### Effect of share of Ga replaced by Al on the band gap of Ga4As3N (I-42m)

Sought here is the share of Ga replaced by Al at which Ga4As3N (I-42m) attains a band gap of 0.58 eV, within 0.03 eV, as calculated with PBEsol in GPAW. Before these calculations, all structures had been relaxed with PBE. Only the following settings are available for the runs: 0, 25, 50, 75 and 100 %.

The search begins at 25 %, which gives 0.19 eV. Too low so far. A single run cannot show the direction, so the next run is at 50 %, which gives 0.31 eV.

Since the last step did not go far enough, 100 % is tried next, giving 0.60 eV. With this, the search is complete after three runs. Between the runs, interpolation gives about 96.6 % for exactly 0.58 eV.